### Determination of the strain along [001] under uniaxial stress at which GaHg (P2_13) attains a specified volume per atom

For GaHg (P2_13), the strain along [001] under uniaxial stress is to be found at which the volume per atom equals 23.218 Å³ within 0.002 Å³. Runs are made with PBE in VASP. No settings other than -2, -1, 0, +1 and +2 % are available for runs.

At 0 %, a value of 23.256 Å³ is obtained. This is too high. Since one run does not show which direction to take, a second run is made at +2 %, giving 23.211 Å³. The target lies between the results at 0 % and +2 %, so +1 % is tried next. It gives 23.217 Å³. The tolerance is met, and no further runs are needed. In all, three runs were made. Interpolating between the runs, a value of exactly 23.218 Å³ is expected at about +0.97 %.